Which of 12 crystals that contain arsenic has a shear modulus of 6.09 GPa, within 1.00 GPa? Candidates were calculated one at a time with PET-OMat-S in UPET 0.3.1.

Values of the formation energy from earlier calculations are given below for all candidates.

| candidate | formation energy (eV/atom) |
|---|---|
| In4SbAs3 (P-43m) | −0.19 |
| CuAsTe2 (P-4m2) | 0.07 |
| Ga2In4As5N (C2) | −0.15 |
| Al5As2P3 (Imm2) | −0.57 |
| Ga2In3As2P3 (R3m) | −0.26 |
| AlGaInAs3 (Cc) | −0.34 |
| Cd2GeSnAs4 (P1) | −0.06 |
| VFeAs2 (P-3m1) | −0.25 |
| AlGa2As2P (Imm2) | −0.41 |
| BaFeCuAs2 (I-4m2) | −0.48 |
| Li2Ag2Sn2Sb3As (Fmm2) | −0.16 |
| Ga2InAsP2 (Imm2) | −0.32 |

Among crystals that contain arsenic, earlier results had shown that the shear modulus was mostly lower where the formation energy was higher. The candidates were picked with this in mind.

1. First, VFeAs2 was calculated: 55.31 GPa.
2. Since the value exceeded the target, Cd2GeSnAs4, with its higher formation energy of −0.06 eV/atom, was taken next, giving 18.95 GPa.
3. A straight line through the last two results put the target at a formation energy of about 0.01 eV/atom. Of the candidates left, CuAsTe2 came nearest, at 0.07 eV/atom, and gave 6.45 GPa.

Its result matched 6.09 GPa within the tolerance, which made it the crystal looked for.